### Locating a prescribed longitudinal speed of sound within a set of crystals of four elements

The question is which of 12 crystals of four elements has a longitudinal speed of sound of 3.17 km/s, to within 0.20 km/s. Candidates are calculated one after the other with PET-OMat-S in UPET 0.3.1.

The mean atomic mass of each candidate needs no new calculation. It is given in the table below.

```
candidate             mean atomic mass (u)
ZnIn2Te2Se2 (Fmm2)                  101.17
TiTaCo12W2 (Amm2)                    81.48
Hf3Ti3Al6C10 (P-3m1)                 43.69
ZnFeNiAg (Pmm2)                      71.95
AlGa2SbAs2 (Imm2)                    73.01
ZrCo6Si4Ge2 (P3m1)                   54.03
Cd4Hg2Se3S3 (P3m1)                   98.66
MgNbVO6 (Cm)                         29.35
Al4Co2AgRu (I4/mmm)                  54.34
ZnCd2Hg2Se5 (Imm2)                  108.62
YSc3AlN5 (R3m)                       32.08
Hf3Nb2Mo3N8 (Pm)                     70.07
```

In crystals of four elements, the longitudinal speed of sound and the mean atomic mass have mostly varied in opposite directions in earlier results. The search relies on this tendency when choosing candidates.

For the first candidate, ZnFeNiAg, the longitudinal speed of sound is 4.55 km/s. The target lies below this value. The next crystal should have a higher mean atomic mass, and Cd4Hg2Se3S3, at 98.66 u, is chosen. Its result is 3.42 km/s. A linear estimate based on the two most recent results suggests a mean atomic mass of about 104.57 u. The nearest remaining crystal is ZnIn2Te2Se2, whose mean atomic mass is 101.17 u. It gives 3.01 km/s. With this result the sought crystal is found. The search is complete.